The biaxial strain in the (0001) plane is sought at which the mean nearest-neighbour distance of Mo3Si5C8 (P3m1) reaches 1.917 Å, within 0.001 Å. This is answered by calculations with PET-MAD-S 1.6 in UPET 0.3.1. Only the settings -0.75, 0, +0.75 and +1.5 % are available for runs.

At 0 %, a first value of 1.913 Å is obtained. The present value is too low. The side to search is set by a known relation: stretching a crystal usually moves its atoms apart. Accordingly +1.5 % is used. It yields 1.926 Å. The last two runs are joined by a straight line. It meets the target at about +0.46 %. At +0.75 %, the nearest setting, 1.920 Å is found. Between 0 % and +0.75 %, no further settings are available. The target of 1.917 Å falls between their results, but neither is within the tolerance. The closer value, 1.920 Å, is given by +0.75 %. By a straight line between the two results, the target would be reached at about +0.43 %.